This search looks for the biaxial strain in the (0001) plane that brings the mean nearest-neighbour distance of Hf3Al4C6 (R-3m) to 2.1348 Å, within 0.0010 Å, using PET-OMat-S in UPET 0.3.1. Calculations are available at -0.75, 0, +0.75 and +1.5 % and at no other settings.

Run one is at 0 % and gives 2.1214 Å. Current result too low, and stretching a crystal usually moves its atoms apart, so the search moves to +1.5 %. Result: 2.1353 Å.

This is within the tolerance, so the search ends. Exactly 2.1348 Å would need about +1.446 %, interpolated between the runs.